Sought here is the biaxial strain in the (001) plane that gives CoH2SeO5 (C2/c) a mean nearest-neighbour distance of 1.4949 Å within 0.0003 Å. The values come from PBE in VASP 6.6.1. Sampling is restricted to -3, -2, -1 and 0 %, with nothing in between.

With 0 % as the starting point, the value is 1.4963 Å.

Next is -2 %, chosen because stretching a crystal usually moves its atoms apart and the value so far is too high. It gives 1.4949 Å.

The target of 1.4949 Å is met within the tolerance, and the search is complete after two runs.